Searching crystals that contain silicon for a given mean nearest-neighbour distance

Here's the question. We have 8 crystals that contain silicon. Which one has a mean nearest-neighbour distance of 2.33 Å, within 0.02 Å? We calculate the mean nearest-neighbour distance with SevenNet-l3i5 in SevenNet 0.13.0, one candidate at a time.

We don't have to calculate the mean atomic mass. It's already known for every candidate:

```
candidate   structure  mean atomic mass (u)
SiGeP2O          P2_1                 35.73
Hf3SiGe2N8       C2/m                 58.63
TaSiC2           P3m1                 58.26
LaNbSiGeO8      I-4m2                 38.38
HfSiGe2O8          P3                 39.99
NiPtSi2            Pm                 77.49
SiGeSnN4       P2_1/m                 39.35
ZrHfTi2Si4         Pm                 59.72
```

We look at earlier results for crystals that contain silicon. Those with a higher mean atomic mass mostly show a larger mean nearest-neighbour distance. So we choose with that in mind. We start with TaSiC2. Its mean nearest-neighbour distance comes out at 1.96 Å. Below target. Next is NiPtSi2, whose mean atomic mass is higher, at 77.49 u. We get 2.34 Å. This crystal fits. The search ends here.